Sought is the one among 12 films with (001) faces whose ionisation energy equals 8.338 eV within 0.090 eV. Each candidate is calculated in turn with r2SCAN using VASP 6.6.1.

Listed below is the mean nearest-neighbour distance for each candidate, as found in earlier calculations.

| candidate | crystal structure | film | mean nearest-neighbour distance (Å) |
|---|---|---|---|
| NaSbO2(001) | C2/c | 6.6 Å | 2.0494 |
| AlN(001) | rock salt | 14.2 Å | 2.0097 |
| RuSe2(001) | Pa-3 | 12.0 Å | 2.4248 |
| HfTiO4(001) | C2/m | 13.1 Å | 1.8980 |
| MgZnO2(001) | – | 8 Å, Zn at the surface | 2.0977 |
| MgO(001) | rock salt | 8.3 Å | 2.0896 |
| InCl(001) | Cmcm | 6.7 Å | 2.7787 |
| YWN3(001) | C2/c | 5.8 Å | 1.9372 |
| LaNbO4(001) | I4_1/a | 5.9 Å | 1.9436 |
| ZrTiO4(001) | P2_1 | 15.4 Å | 1.9769 |
| SiO2(001) | P4_12_12 | 7.1 Å | 1.5752 |
| TaFeO4(001) | P2_1/c | 7.6 Å | 1.9176 |

Since earlier results for films with (001) faces show a lower ionisation energy mostly where the mean nearest-neighbour distance is larger, the candidates are chosen with this in mind.

For AlN(001), the first candidate, the result is 4.887 eV.

With the value below the target, SiO2(001) is tried next for its smaller mean nearest-neighbour distance of 1.5752 Å. The result is 8.361 eV.

With this crystal found, the search is complete after two runs.